This section determines, by PBEsol calculations in VASP 6.6.1, the biaxial strain in its plane for which the band gap of SnO (single layer) is 2.4 eV, within 0.1 eV. No settings other than 0, +1, +2 and +4 % are accessible to calculation.

The search begins at 0 %, where the result is 3.0 eV. At the limit of the range the value obtained was higher than required. The search therefore moves inward to +2 %, for which the calculation gives 2.8 eV. The change was in the right direction but insufficient. Continuing to +4 % gives 2.4 eV. This satisfies the tolerance. In total the search comprised three runs.

In order of execution, the runs were as follows.

| strain (%) | band gap (eV) |
|---|---|
| 0 | 3.0 |
| 2 | 2.8 |
| 4 | 2.4 |